There are 9 crystals that contain tin to choose from. We look for one with an effective hole mass of 3.161 mₑ, within 0.100 mₑ, calculating one candidate at a time with r2SCAN in the unnamed plane-wave code. The crystal structures had been relaxed beforehand with a different method, PBEsol.

The table below lists the band gap of each candidate, as known from earlier calculations.

| candidate | structure | band gap (eV) |
|---|---|---|
| HfSiSn2O8 | P3m1 | 3.5 |
| ZrSiSn2O8 | P3m1 | 3.6 |
| ZnSn5O6 | Cm | 1.0 |
| Si2GeSnO8 | Imm2 | 3.4 |
| Ba3ZrSn2O9 | P4/mmm | 2.3 |
| Si2SnC3 | Imm2 | 1.4 |
| Si8GeSn3 | P1 | 0.5 |
| TiSiSn2O8 | P3m1 | 3.7 |
| Ge2SnTe2Se | P1 | 0.4 |

For crystals that contain tin, previous results link the two properties. A larger band gap usually comes with a larger effective hole mass. This guides the choice. We begin with Si8GeSn3, which gives 0.162 mₑ. Since the value is too low, the next candidate should have a larger band gap. For ZrSiSn2O8 (3.6 eV), the result is 3.443 mₑ. A linear estimate gives a band gap of about 3.3 eV for the target. Of the candidates left, Si2GeSnO8 lies closest, at 3.4 eV. It gives 1.359 mₑ. The value lies below the target. A larger band gap is called for, and HfSiSn2O8, at 3.5 eV, gives 3.166 mₑ. This value is close enough to the target of 3.161 mₑ. The search among the crystals ends here.